Selecting from crystals that contain bismuth by formation energy

I wanted to find which of 11 crystals that contain bismuth has a formation energy of -0.1733 eV/atom, within 0.0200 eV/atom, calculating the formation energy for one candidate at a time with r2SCAN+D3(BJ) in GPAW 26.7.0. The table below lists the mean atomic mass of each candidate, which was already known.

| candidate | mean atomic mass (u) |
|---|---|
| In5BiTe9 (Cm) | 128.77 |
| BiSbTe2Se (P2/m) | 132.98 |
| Bi2Te2S (Cm) | 141.04 |
| NaBiF4 (R-3m) | 51.33 |
| Bi2Sb2Te5Se (R3m) | 137.85 |
| SiBiTe3 (P-31m) | 123.97 |
| BiSI (Pnma) | 122.65 |
| Bi8Se3S (P3m1) | 161.73 |
| PtBi2 (P31m) | 204.35 |
| BiI (rock salt) | 167.94 |
| InBiS3 (Cm) | 84.00 |

For crystals that contain bismuth, earlier results show that a higher mean atomic mass mostly goes with a higher formation energy, and I choose the next candidate on that basis. I started with In5BiTe9 and obtained -0.3590 eV/atom. To bring the value up, I picked Bi2Sb2Te5Se, with a higher mean atomic mass (137.85 u), and got -0.2141 eV/atom. Since the value falls short of the target, I took Bi2Te2S, whose mean atomic mass is higher at 141.04 u. The result was -0.2473 eV/atom. The result for Bi2Te2S moved away from the target, against the rule of thumb, so mean atomic mass alone does not settle the matter. I continued the search. To bring the value up, I picked BiI, with a higher mean atomic mass (167.94 u), and got 0.1503 eV/atom. The result is above the target. Next came Bi8Se3S, with a lower mean atomic mass of 161.73 u, which gave -0.1856 eV/atom. This is the crystal the search was meant to find, and no further candidates need checking.